A band gap of 2.2 eV, within 0.1 eV, is sought among 11 crystals of space group I4/mmm, calculating the candidates one by one with PBE0@PBE in GPAW. The crystal structures had been relaxed beforehand with r2SCAN.

The candidates and their known mean atomic mass are these:

```
candidate  mean atomic mass (u)
Ba3Sn2O7                     63
CaS2                         35
CsAuCl3                      87
Ca4Bi2O                      85
CaO2                         24
CsAuI3                      142
Ca3H2I4                      70
CaSe2                        66
Ca4Sb2O                      60
BaO2                         56
CsAuBr3                     114
```

In crystals of space group I4/mmm, as earlier results show, the band gap mostly falls as the mean atomic mass rises, being smaller where the mean atomic mass is higher, and the choice follows this.

1. For CaS2, the first candidate, the band gap comes out as 2.9 eV.
2. Since the result is too high, BaO2 is taken next, with its higher mean atomic mass of 56 u. It gives 4.7 eV.
3. For BaO2, the result departs from the target despite the rule of thumb. The mean atomic mass is evidently not the only factor, and the search proceeds. Since the result lies above the target, the next candidate should have a higher mean atomic mass. The choice is CsAuCl3 (87 u), giving 2.0 eV.
4. A linear estimate from the last two results places the target near a mean atomic mass of 85 u. The closest remaining candidate is Ca4Bi2O (85 u), which gives 2.3 eV.

This crystal is therefore the one sought, found after four runs.